Target: an entropy at 298 K of 41.1 J/(K·mol of atoms) within 0.9 J/(K·mol of atoms). Candidates: 14 crystals that contain hafnium. Calculations: PBEsol, VASP, one at a time. Mean nearest-neighbour distance of the candidates, from earlier calculations:

| candidate | structure | mean nearest-neighbour distance (Å) |
|---|---|---|
| Hf2SiGeS2 | P-4m2 | 2.60 |
| HfV2B6 | R-3m | 1.94 |
| HfTi2CN2 | I4/mmm | 2.11 |
| Hf4Ni4Ge3Sn | P-43m | 2.52 |
| Hf2TiB6 | R-3m | 2.00 |
| HfRu | CsCl type | 2.77 |
| Hf2Cu | I4/mmm | 2.80 |
| Hf2VB6 | R-3m | 1.98 |
| ZrHf2C3 | I4/mmm | 2.30 |
| HfTiB4 | Pmmm | 1.98 |
| Zr3HfN4 | Pm-3m | 2.27 |
| HfTi3Ni4Sn4 | P-43m | 2.55 |
| HfBe | CsCl type | 2.68 |
| Hf3SiO8 | Immm | 1.91 |

The choice is guided by earlier results for crystals that contain hafnium, in which those with a larger mean nearest-neighbour distance mostly also have a higher entropy at 298 K.

Starting with ZrHf2C3, the entropy at 298 K comes out as 18.9 J/(K·mol of atoms). Too low. Next candidate, larger in mean nearest-neighbour distance: Hf2Cu (2.80 Å), with 41.1 J/(K·mol of atoms). The result matches the target 41.1 J/(K·mol of atoms), so this is the crystal looked for. The search stops after two runs.